We seek, among 13 bismuth-doped crystals, a crystal with a substitution energy of 3.6 eV to within 0.3 eV. Each candidate is calculated in turn with r2SCAN, using the unnamed code. For each of the candidates, the change in volume per atom has been determined in previous calculations. The values are as follows.

```
candidate   crystal structure                      defect  change in volume (%)
PdPtGe                     Pm  Bi-doped, cell of 27 atoms                  2.75
BeCdGe2As4                I-4  Bi-doped, cell of 40 atoms                  2.27
PbO2                     Pbcn  Bi-doped, cell of 24 atoms                  1.25
VSi2                   P6_422  Bi-doped, cell of 27 atoms                  4.43
ScTaO4                   P2/c  Bi-doped, cell of 24 atoms                  2.01
SiO2                   P3_221  Bi-doped, cell of 27 atoms                  7.95
Ag                   P6_3/mmc  Bi-doped, cell of 48 atoms                  1.50
Mg2Pd3Si                 R-3m  Bi-doped, cell of 24 atoms                  4.91
ThGeSe                 I4/mmm  Bi-doped, cell of 30 atoms                  1.41
Sc2S3                    Fddd  Bi-doped, cell of 40 atoms                  1.80
WSiGe                    Amm2  Bi-doped, cell of 24 atoms                  3.55
Sr2SnO4                  Cmce  Bi-doped, cell of 28 atoms                  3.82
Hg4TeSe3                 P3m1  Bi-doped, cell of 32 atoms                  2.15
```

The candidates are chosen with a rule drawn from earlier results for bismuth-doped crystals, in which those with a larger change in volume per atom have mostly shown a higher substitution energy.

The first candidate is Bi-doped PbO2, whose substitution energy comes out as −0.5 eV.

This is too low, so a crystal with a larger change in volume per atom comes next: Bi-doped VSi2, whose change in volume per atom is 4.43 %. It gives 3.8 eV.

The value lies within the tolerance, so this is the crystal the search was meant to find.